# Which of the crystals that contain gallium has the wanted minimum optical phonon frequency

Here are 14 crystals that contain gallium. We want one whose minimum optical phonon frequency comes to 62.3 cm⁻¹, within 7.0 cm⁻¹. Candidates are calculated one after another with r2SCAN in VASP. Earlier calculations already give the bulk modulus of each candidate. The table below lists them.

```
candidate            bulk modulus (GPa)
GaAgSe2 (I-42d)                   58.24
CaGa2 (cubic Laves)               57.17
GaBP2 (P-4m2)                    119.54
GaFe3 (Cu3Au type)               172.43
AlGaO3 (R3c)                     245.40
GaB2SbAs2 (P3m1)                  97.18
Ga4As3P (Amm2)                    76.29
GaInAsP (Pmm2)                    70.99
Ga2TeSeS (Cc)                     29.71
GaAlN2 (P-4m2)                   201.34
AlGa2Sb3 (P3m1)                   53.18
V2Ga (I4/mmm)                    171.33
Ga4PN3 (P-43m)                   154.98
Ga4Sb3P (P-43m)                   61.21
```

The choice of candidates draws on a trend seen in crystals that contain gallium. There, a higher bulk modulus mostly goes with a higher minimum optical phonon frequency. The first candidate is GaBP2. Its minimum optical phonon frequency comes out at 183.8 cm⁻¹. That is too high, so the next candidate should have a lower bulk modulus. The choice is Ga2TeSeS, whose bulk modulus is 29.71 GPa. It gives 49.6 cm⁻¹. The last two results define a straight line. It reaches the target at a bulk modulus of roughly 38.21 GPa. AlGa2Sb3, at 53.18 GPa, is the nearest candidate left, and it gives 39.2 cm⁻¹. The result for AlGa2Sb3 moved away from the target, against the rule of thumb. So the bulk modulus is not all that counts. The search goes on. Since the value falls short of the target, GaInAsP is chosen next for its higher bulk modulus of 70.99 GPa. Result: 70.0 cm⁻¹. A linear estimate from the last two results points to a bulk modulus near 66.54 GPa. The closest remaining candidate is Ga4Sb3P, with 61.21 GPa. Its result is 63.5 cm⁻¹. With 63.5 cm⁻¹, Ga4Sb3P is the crystal we were looking for. It took five runs to find it.